## Target density for NiO (P4_2/mmc), varying the strain along [100] under uniaxial stress

For NiO (P4_2/mmc), the strain along [100] under uniaxial stress is varied until the density is 6.51 g/cm³ within 0.01 g/cm³. Each run is a PBEsol calculation in the unnamed code. Possible settings: -2, -1, 0, +1 and +2 % only.

The first run, at 0 %, gives 6.48 g/cm³.
Next run: -2 %, chosen because the value is too low and stretching a crystal usually lowers its density. It gives 6.54 g/cm³.
Following a straight line through the last two runs, about -1.0 % should hit the target. At -1 %, the nearest setting available, the result is 6.51 g/cm³.
Target reached within the tolerance after three runs, so no further runs are needed.

Full run list, in order:

| strain (%) | density (g/cm³) |
|---|---|
| 0 | 6.48 |
| -2 | 6.54 |
| -1 | 6.51 |